**Search for a target maximum zone-centre phonon frequency without LO shift among crystals of 5 elements**

For 15 crystals of 5 elements, the question is which one reaches a maximum zone-centre phonon frequency without LO shift of 412.91 cm⁻¹ within 20.00 cm⁻¹. One candidate after another is calculated with MACE-MPA-0, using MACE. Each candidate's volume per atom, from earlier calculations, appears in the table below.

```
candidate             volume per atom (Å³)
Mg2Cd2SiGeO8 (Imm2)                 11.399
BaCaYAsO6 (F-43m)                   13.649
Ca3LaTaAl3O12 (Amm2)                11.417
Cs2K3CuTeO2 (P-4m2)                 33.900
Si3GeP4SeO (P1)                     20.296
BaSrZrSnO6 (P4_2/m)                 14.555
Lu2AlGaS5O (Cm)                     19.911
ScInSiSnO7 (P1)                     13.478
Li4Zn2SiGeO8 (Pm)                   11.011
LiCdAgSiS4 (I-4)                    22.007
Cd2Pb4TeSe4S (Amm2)                 28.826
SrNbCrPbO6 (F-43m)                  13.082
Na2ZrAlBO6 (R3m)                    13.032
TiTa4NbC2N4 (P3m1)                  10.912
Si2GePbN4O2 (P1)                    14.469
```

Guided by earlier results for crystals of 5 elements, in which a larger volume per atom mostly came with a lower maximum zone-centre phonon frequency without LO shift, the search picks its candidates accordingly.

1. First in line is Na2ZrAlBO6. Its calculated maximum zone-centre phonon frequency without LO shift is 1098.98 cm⁻¹.
2. Since the result exceeds the target, the next candidate is Cd2Pb4TeSe4S, with a larger volume per atom of 28.826 Å³. Its result is 179.56 cm⁻¹.
3. A smaller volume per atom is needed after this low result, and LiCdAgSiS4, at 22.007 Å³, is calculated next, giving 471.11 cm⁻¹.

The search ended without a match. Based on the results gathered and the rule that guided the search, the wanted crystal was expected to have a volume per atom between 22.007 Å³ and 28.826 Å³, yet none of the untried candidates fell within that range. The closest result was that of LiCdAgSiS4, at 471.11 cm⁻¹.